At which biaxial strain in the (010) plane does the volume per atom of VW2MoSi8 (P2/m) come to 13.00 Å³, within a tolerance of 0.04 Å³? Calculations with r2SCAN, carried out in VASP, are used to answer this. Runs were possible at -2, -1, 0, +1 and +2 % only, and the discussion below is confined to these settings.

The first calculation, at 0 %, gives 13.22 Å³. At -2 %, the calculation gives 12.78 Å³. This setting was selected because the preceding value was too high and because stretching a crystal usually gives it more volume.

The straight line defined by the last two results crosses the target at roughly -1.0 %. The run at -1 %, the nearest setting, gives 13.00 Å³. The deviation from the target is within the tolerance. The search is accordingly complete after three runs.